### Finding the biaxial strain in the (110) plane at which ScPdSb (half-Heusler) reaches a target volume per atom

The aim of this numerical experiment is to find the biaxial strain in the (110) plane at which the volume per atom of ScPdSb (half-Heusler) reaches 21.324 Å³, within 0.030 Å³, using PBEsol calculations in Quantum ESPRESSO. Within the present set of calculations, the setting can take only the values 0, +0.75, +1.5 and +2.25 %, and values in between are not accessible.

The search opens with a run at 0 %, which gives 20.758 Å³. As the current result is too low and stretching a crystal usually gives it more volume, the search continues on the side this indicates, with +1.5 %. That run gives 21.126 Å³. A straight line through the last two runs reaches the target at about +2.31 %. The nearest available setting is +2.25 %, and there the calculation gives 21.306 Å³. With 21.306 Å³ at +2.25 %, the target of 21.324 Å³ is met, and the search ends after three runs.